The search looked for a volume per atom of 11.89 Å³, within 0.20 Å³, among 11 crystals of space group R-3c that contain oxygen. Each candidate was calculated in turn in VASP 6.6.1 at the PBE+U level. The candidates are listed below with their known mean atomic mass.

```
candidate  mean atomic mass (u)
Sr3VAuO6                   55.2
Ba3YFeO6                   59.3
Sr3MnPtO6                  55.4
BaMnC2O6                   31.2
Ba3MnCrO6                  55.9
Ca3ZnCrO6                  30.3
Ba3NaVO6                   52.9
BaHfNi2O6                  52.9
Ca3GaFeO6                  31.1
Ca3MnPtO6                  42.4
Ba3MnPtO6                  68.9
```

Earlier results for crystals of space group R-3c that contain oxygen showed that those with a higher mean atomic mass mostly had a larger volume per atom, and this guided the choice of candidates. The first candidate was Ba3NaVO6, whose volume per atom came out as 16.05 Å³. To bring the value down, Ca3ZnCrO6 was calculated next, its mean atomic mass being 30.3 u and thus lower. The result was 12.03 Å³. The search ended here, since this was the crystal that had been sought.